**Searching crystals that contain cobalt for a target transverse speed of sound**

The task is to find a crystal with a transverse speed of sound of 2.69 km/s, within 0.06 km/s, among 15 crystals that contain cobalt. Calculations run one by one with PET-OMat-S in UPET. The following table gives the volume per atom of each candidate. All values come from earlier calculations.

```
candidate	volume per atom (Å³)
MgCdCo2O4 (P3m1)	13.42
CoNiSiGe (Pm)	12.70
VCoSn (half-Heusler)	16.29
Co2Ni4PtIrSi8 (Pm)	12.84
GaCo3N (Pm-3m)	10.53
CoCu2Pt (P4mm)	12.67
Al2CoNi (P2/m)	11.84
CoPdSi2 (P2_1)	12.58
Fe2Co3Au3 (P4mm)	13.96
Zr4Co4Sb3P (P-43m)	18.04
Co2NiSn2S2 (C2/m)	16.01
CoNi3 (R-3m)	10.77
CoAgAu4Sn6 (P3m1)	22.60
MnCoRhGe (F-43m)	13.03
VCo4Si (Pmc2_1)	10.90
```

Known trend for crystals that contain cobalt: as volume per atom rises, transverse speed of sound mostly falls. The choice of candidates follows this.

1. GaCo3N is calculated first. It gives 3.20 km/s.
2. The result is above the target. MgCdCo2O4 has a larger volume per atom (13.42 Å³) and is tried next. It gives 2.26 km/s.
3. Linear estimate from the last two results: volume per atom of about 12.10 Å³. Nearest remaining candidate: Al2CoNi, 11.84 Å³. Result: 3.39 km/s.
4. Linear estimate: volume per atom about 12.82 Å³. Closest left: Co2Ni4PtIrSi8, at 12.84 Å³. Value: 3.11 km/s.
5. The value is too high, so the search moves to a larger volume per atom. MnCoRhGe has 13.03 Å³, and its result is 2.67 km/s.

This crystal fits. The search is complete after five runs.